## Finding a target effective hole mass among crystals that contain zirconium

Among 10 crystals that contain zirconium, we want one whose effective hole mass is 0.9 mₑ, within 0.1 mₑ. The effective hole mass is calculated for each candidate in turn, with PBEsol in VASP 6.6.1. Earlier calculations give the following band gap for each candidate.

| candidate | structure | band gap (eV) |
|---|---|---|
| ZrGe2SnO8 | Pmm2 | 0.9 |
| Ca2ZrTiO6 | R3m | 2.8 |
| ZrSi4GeN8 | F-43m | 2.9 |
| ZrSn2N4 | R3m | 1.0 |
| ZrSiO4 | I4_1/amd | 4.7 |
| ZrSn3C4 | P-43m | 1.7 |
| Zr2HfSiO8 | Pm | 2.7 |
| Ba4Zr3HfS12 | P-1 | 1.0 |
| ZrHfGe2O6 | P4mm | 1.4 |
| ZrSiGeN4 | I2_12_12_1 | 2.6 |

Among crystals that contain zirconium, those with a larger band gap mostly have a larger effective hole mass as well, judging by earlier results. That shapes which candidate we try.

The first candidate is ZrSi4GeN8, and its effective hole mass comes out at 1.6 mₑ. The result is above target, so a smaller band gap is called for. ZrSn3C4 has 1.7 eV and comes out at 0.7 mₑ. Below target, so on to ZrSiGeN4, where the band gap is larger (2.6 eV). It gives 0.9 mₑ. That matches the target of 0.9 mₑ, and the search ends with this crystal.